The aim was to find the biaxial strain in the (001) plane at which the minimum optical phonon frequency of MgAuSb (half-Heusler) reached 122.1 cm⁻¹, within 0.3 cm⁻¹. This was done with r2SCAN calculations in VASP. Runs could be performed only at -2, -1, 0, +1 and +2 %.

Starting at 0 %, the first result was 119.5 cm⁻¹. The value was too low. Since one run alone did not show which way to go, a second run followed at +2 %, giving 113.6 cm⁻¹. A linear estimate from the last two runs put the target at about −0.9 %, so the next run was made at the nearest available setting, −1 %. It gave 121.5 cm⁻¹. The last step had gone the right way but not far enough, so the next run was made further on, at −2 %. It gave 123.2 cm⁻¹. The target of 122.1 cm⁻¹ lay between the results for −2 % and −1 %, which were neighbouring settings, but neither result was within the tolerance. The closer of the two was −1 %, with 121.5 cm⁻¹. A straight line between the two results reached the target at about −1.4 %.